### Screening crystals of three elements for a specified minimum direct gap

Of 16 crystals of three elements, which reaches a minimum direct gap of 7.67 eV, within 0.20 eV? Calculations with r2SCAN in VASP answer this, one candidate at a time. The volume per atom of each candidate, known from earlier calculations, is listed below.

```
candidate,volume per atom (Å³)
KNa2Sb (Heusler),28.95
LiAlO2 (R-3m),7.98
Sc2Sn2O7 (Fd-3m),11.81
HfRhAs (half-Heusler),18.33
HfGeO4 (P321),21.34
KSnSb (P6_3mc),36.86
K2CuSb (Cmcm),32.49
TlPbBr3 (cubic perovskite),40.51
Ga2InN3 (Imm2),12.70
NaAgBr2 (P3m1),25.14
NaReO4 (I4_1/a),13.73
SnSiO3 (cubic perovskite),9.95
YOF (P4/nmm),13.35
Ge2Sb2Se5 (Cm),26.69
La2Se2S (P-6m2),34.92
La3AlO6 (Cm),14.53
```

The choice is guided by earlier results for crystals of three elements: a larger volume per atom usually comes with a smaller minimum direct gap. The first candidate is La3AlO6, with a minimum direct gap of 3.67 eV. The value lies below the target, so LiAlO2 is chosen for its smaller volume per atom, 7.98 Å³. It yields 7.63 eV. This is within the tolerance, and the search stops at this crystal after two runs.